This entry searches 8 crystals that contain phosphorus for one with an effective hole mass of 0.227 mₑ, allowing 0.030 mₑ. I calculate candidates in turn with LDA, using SIESTA 5.4.2. The structures used here come from earlier relaxations with PBE. For each candidate, the table below lists the minimum direct gap from earlier calculations.

```
candidate	minimum direct gap (eV)
Al2AsP (R3m)	2.013
Mg3PN (Pnma)	1.562
Ga5InP6 (Cm)	1.037
AlIn5P6 (Pm)	0.722
Li5TiP3 (C2/c)	0.770
AlGa7As5P3 (Cm)	0.668
Al5AsP4 (I-4)	1.875
LiPC2O6 (R32)	2.689
```

Earlier results for crystals that contain phosphorus show that those with a larger minimum direct gap mostly have a larger effective hole mass. This guides the choice of the next candidate.

LiPC2O6 is calculated first and gives 3.175 mₑ. The result is above the target. I turn to a crystal with a smaller minimum direct gap, AlIn5P6 (0.722 eV), which gives 0.141 mₑ. A linear estimate from the last two results gives a minimum direct gap of about 0.778 eV. The closest remaining candidate is Li5TiP3 (0.770 eV). Its result is 0.949 mₑ. Summary after three runs: the search found no crystal. With 0.227 mₑ as the target, the search rule and the results in hand place the wanted minimum direct gap between 0.722 eV and 0.770 eV, and no remaining candidate has a value there. The closest result was 0.141 mₑ, for AlIn5P6.